For Mg2SiO4 (Pnma), the strain along [100] under uniaxial stress was varied to bring the effective hole mass to 2.189 mₑ, within 0.007 mₑ. Each run was a PBE calculation in VASP 6.6.1. Calculations could be done only for the settings -0.75, 0, +0.75 and +1.5 %, and no values between or beyond these were available.

A first run was made at +1.5 %. It gave 2.278 mₑ. With the first result too high at the outermost setting, only one direction was left to search. I then ran +0.75 %, and it gave 2.243 mₑ.

A linear estimate based on the last two runs gave about -0.41 %. The run at the nearest available setting, -0.75 %, gave 2.175 mₑ. The target lay between the results at -0.75 % and +0.75 %, so the next run was at 0 %, between the two. It gave 2.210 mₑ. In the end no available setting worked. The target, 2.189 mₑ, was between the values from -0.75 % and 0 %, and both missed the tolerance. The best of these was -0.75 % at 2.175 mₑ. A linear fit between the two results suggested about -0.45 %.